Among 14 crystals that contain chlorine, I'm looking for one whose maximum zone-centre phonon frequency without LO shift comes to 115 cm⁻¹, within 8 cm⁻¹. Method: PET-MAD-S 1.6 in UPET 0.3.1, one candidate per run. The table lists the volume per atom of each candidate, known from previous calculations.

| candidate | volume per atom (Å³) |
|---|---|
| CsRbInAgCl6 (F-43m) | 28.69 |
| Rb2AgBiCl6 (P4/mmm) | 32.02 |
| Ca3SbCl3 (Pm-3m) | 30.01 |
| Cs4Br3Cl (Cmmm) | 39.10 |
| CsTiTlCl6 (P3m1) | 28.80 |
| Al7CCl12 (R-3) | 21.34 |
| Li3WCl6 (Fm-3m) | 22.76 |
| Cs2AgAsCl6 (Fm-3m) | 28.42 |
| Na4Br3Cl (Pm-3m) | 25.29 |
| K2AgWCl6 (Fm-3m) | 26.49 |
| Rb3BrCl2 (P-6m2) | 37.66 |
| K5ICl4 (P4/mmm) | 33.37 |
| CdHgAsCl (R3m) | 30.07 |
| Cs2ScAgCl6 (P4/mmm) | 29.65 |

Guide for the choice: in earlier results for crystals that contain chlorine, those with a larger volume per atom mostly have a lower maximum zone-centre phonon frequency without LO shift.

First candidate: K5ICl4. Its maximum zone-centre phonon frequency without LO shift comes out at 198 cm⁻¹. Too high. Going to a larger volume per atom, I picked Rb3BrCl2 (37.66 Å³), which gives 162 cm⁻¹. The result is above the target, so the next candidate should have a larger volume per atom. Cs4Br3Cl has 39.10 Å³ and comes out at 114 cm⁻¹. So this crystal is the one, and no further candidates need checking.